The 17 crystals of space group Fmmm that contain tungsten considered here are calculated one at a time with PET-OMAD-S in UPET 0.3.1, until one gives a volume per atom of 15.858 Å³ within 0.100 Å³. The known mean atomic masses of the candidates are as follows.

| candidate | mean atomic mass (u) |
|---|---|
| AlW2 | 131.55 |
| Ti2W5 | 144.99 |
| Ti2W3 | 129.45 |
| NbW6 | 170.85 |
| TiW2 | 138.52 |
| NbW2Si6 | 69.90 |
| Al3W2 | 89.73 |
| WMo4 | 113.53 |
| W2Mo3 | 131.11 |
| W3Mo2 | 148.68 |
| W2Mo | 154.54 |
| Nb2W3 | 147.47 |
| W4Mo | 166.26 |
| VW2Si6 | 65.24 |
| TiW6 | 164.42 |
| Mg3W2 | 88.12 |
| TaW2Si6 | 79.68 |

In earlier results for crystals of space group Fmmm that contain tungsten, those with a higher mean atomic mass have mostly shown a larger volume per atom. The search makes use of this.

1. The first candidate is Ti2W5, with a volume per atom of 15.685 Å³.
2. The result falls short of the target. The next candidate is therefore W3Mo2, whose mean atomic mass is higher at 148.68 u, and it yields 15.565 Å³.
3. The value for W3Mo2 departs from the target rather than approaching it, so the mean atomic mass is only a partial guide. With the result below the target, W2Mo follows, having a mean atomic mass of 154.54 u, which is higher. Its result is 15.591 Å³.
4. With the result below the target, W4Mo follows, having a mean atomic mass of 166.26 u, which is higher. Its result is 15.637 Å³.
5. The value lies below the target, so NbW6, whose mean atomic mass of 170.85 u is higher, is calculated next, giving 15.932 Å³.

As the value meets the target of 15.858 Å³ within the tolerance, the search ends with this crystal.